Which of these 9 crystals of space group P2_1/m has a Young's modulus of 60.4 GPa, within 2.0 GPa? We find out by running PET-MAD-S 1.6+D3(BJ) in UPET on one candidate at a time.

The table below collects the mean nearest-neighbour distance of each candidate, as earlier calculations give it.

```
candidate,mean nearest-neighbour distance (Å)
GeSn2N4,1.9186
HfTiN2Cl2,2.1859
W2TeSe3,2.5570
Mo2TeSe2S,2.4906
Sb2SeSI2,2.7400
MgCdI4,2.7534
AlB3P2N2,1.7105
TiS3,2.2388
ZrS3,2.3346
```

Here the mean nearest-neighbour distance helps us. For crystals of space group P2_1/m, earlier results show that a larger mean nearest-neighbour distance mostly means a lower Young's modulus, so we pick candidates accordingly.

Our first calculation, for ZrS3, gives a Young's modulus of 63.5 GPa. Since we're above the target, we try Mo2TeSe2S, with its larger mean nearest-neighbour distance of 2.4906 Å. It gives 61.1 GPa. Here we find it: this is the crystal we are after.